The question is which of 14 films with (100) faces has an ionisation energy of 4.829 eV, within 0.200 eV. It is answered by calculating the ionisation energy of the candidates one by one, with LDA in Quantum ESPRESSO 7.5. The structures were not relaxed in these calculations. They had already been relaxed with PBEsol.

Before the search is started, the known values of band gap for the candidates are listed, taken from earlier calculations.

| candidate | crystal structure | film | band gap (eV) |
|---|---|---|---|
| Si4C(100) | I-4m2 | 3.5 Å | 0.19 |
| Hf5S2O8(100) | – | 12 Å, S at the surface | 1.38 |
| K2HgO2(100) | I4/mmm | 7.8 Å | 1.43 |
| GeTe(100) | – | 12 Å, Ge at the surface | 0.44 |
| Al2O3(100) | C2/m | 22.9 Å | 4.31 |
| AlGa4As4P(100) | I-4m2 | 8.0 Å | 0.93 |
| ZrHfO4(100) | Pmmn | 7.1 Å | 3.48 |
| GaInO3(100) | C2/m | 12.7 Å | 1.76 |
| SiGeO4(100) | P-42_1m | 8.6 Å | 2.94 |
| SiGeSn(100) | C2/m | 6.2 Å, H-capped | 0.94 |
| Sr2Li2TeC(100) | Pmn2_1 | 8.2 Å | 0.26 |
| Zr3Se2O4(100) | – | 8 Å, Se at the surface | 1.77 |
| SrTiO3(100) | I4/mcm | 11.0 Å | 2.51 |
| GaIn4As4P(100) | I-4m2 | 8.4 Å | 0.78 |

For films with (100) faces, the band gap and the ionisation energy have mostly risen together in earlier results: a larger band gap went with a higher ionisation energy. The next candidate is chosen on this basis.

A value of 6.152 eV is obtained for ZrHfO4(100), the first candidate.

A smaller band gap should bring the value down, so SrTiO3(100) is chosen, with 2.51 eV. Its result is 6.621 eV.

The rule of thumb does not hold for SrTiO3(100): its result has moved away from the target. Other factors besides band gap must play a part, and the search is continued. A smaller band gap should bring the value down, so SiGeSn(100) is chosen, with 0.94 eV. Its result is 4.829 eV.

The target, 4.829 eV, is met within the tolerance, so the search ends with this crystal after three runs.